## Finding the pressure that gives Y2C (R-3m) a chosen change in volume per atom

PBEsol calculations in VASP 6.6.1 are used to find the pressure at which the change in volume per atom of Y2C (R-3m) equals -6.39 % to within 0.30 %. Runs are available at 1.5, 3, 4.5 and 6 GPa and at no other settings.

A first calculation at 6 GPa returns -8.03 %. With the starting setting at the edge of what is available and its result below the target, the search can only proceed in one direction. It moves to 4.5 GPa, where the calculation returns -6.29 %.

This is within the tolerance, so the search is complete. By interpolation, the setting for exactly -6.39 % lies at about 4.59 GPa.